I searched for the biaxial strain in the (010) plane that gives NiPd2Sn4 (Cm) a volume per atom of 19.798 Å³, accepting a deviation of 0.040 Å³. All runs used MACE-MPA-0 with MACE. Calculations can only be run at the following settings: -4.5, -3, -1.5 and 0 %.

At 0 %, the calculation gives 20.310 Å³.

Because stretching a crystal usually gives it more volume, and the current value is too high, the appropriate next step is -3 %. The run there gives 19.805 Å³. With the result inside the tolerance, the search stops at this point.